Biaxial strain in the (100) plane and the density of Ti2Fe4SnC (P4/mmm)

Target: a density of 8.622 g/cm³ for Ti2Fe4SnC (P4/mmm), within 0.020 g/cm³. Variable: biaxial strain in the (100) plane. Method: LDA in the unnamed plane-wave code. Only the following settings are available: -3.6, -2.4, -1.2 and 0 %.

First run: 0 %, giving 8.405 g/cm³. Because stretching a crystal usually lowers its density and the current value is too low, the next setting to try is -1.2 %. This yields 8.505 g/cm³. From the last two runs, a straight line puts the target at about -2.6 %. At -2.4 % the value is 8.613 g/cm³. At -2.4 %, 8.613 g/cm³. The target of 8.622 g/cm³ is reached.